This page tracks a search for the biaxial strain in the (0001) plane that brings the c-axis Drude plasma energy of Mg (hcp) to 8.018 eV within 0.009 eV, with each run done in the unnamed code at the PBEsol level. Only the settings 0, +0.5, +1 and +1.5 % are available for runs, so the search is limited to these.

The first run, at 0 %, gives 8.075 eV.

The first run used the setting at the very end of the range, and its result came out too high. That leaves only the settings on one side of it, so the next run used +1 %, which gave 8.013 eV.

The result is within the tolerance, which completes the search after two runs.

Interpolated between the runs, the setting for exactly 8.018 eV comes out at about +0.919 %.